Our target is an elastic constant C33 of 663.7 GPa, within 20.0 GPa, among 15 crystals that contain titanium. The elastic constant C33 is calculated one crystal at a time with PET-OMat-S in UPET. From earlier calculations we already know the volume per atom of each candidate:

| candidate | structure | volume per atom (Å³) |
|---|---|---|
| Ti4WCN4 | P3m1 | 10.086 |
| Hf2TiVN4 | P4mm | 10.671 |
| ScTi2BiO6 | R3 | 11.961 |
| Li3Ti2Ir3B | R3m | 12.930 |
| TiTaCrN3 | P3m1 | 9.705 |
| Ti4AlInC2 | P-6m2 | 14.612 |
| TiAl2Co4W | P4/mmm | 12.686 |
| ZrTi2NbN4 | P4/mmm | 10.729 |
| SrTiNi2Bi2 | R3m | 23.067 |
| Ti3AlRu2 | P4/mmm | 15.077 |
| Ti2Al3RhRu4 | P4mm | 14.025 |
| TiTaMoP3 | P3m1 | 15.221 |
| HfTiGe2 | P4/mmm | 18.928 |
| LaTiGa4 | P6/mmm | 19.622 |
| HfTi2MnO6 | R3 | 11.486 |

For crystals that contain titanium, earlier results suggest a simple rule: a larger volume per atom mostly means a lower elastic constant C33. We follow it here.

We begin with Ti2Al3RhRu4, which gives 352.4 GPa.

The value is too low. Going to a smaller volume per atom, the next candidate is Ti4WCN4 at 10.086 Å³, giving 669.7 GPa.

This is the crystal we were looking for, found after two runs.